At which biaxial strain in the (11-20) plane does the mean nearest-neighbour distance of CoRh (WC type) reach 2.6082 Å, within 0.0010 Å? You answer this with MACE-MPA-0 calculations in MACE. Only the settings 0, +0.5, +1 and +1.5 % are available for runs.

The first run, at +1.5 %, gives 2.6252 Å. So far the result is too high. We know that stretching a crystal usually moves its atoms apart. This tells us which side to search, and the next run uses +0.5 %, which gives 2.6085 Å. With this result the search is complete.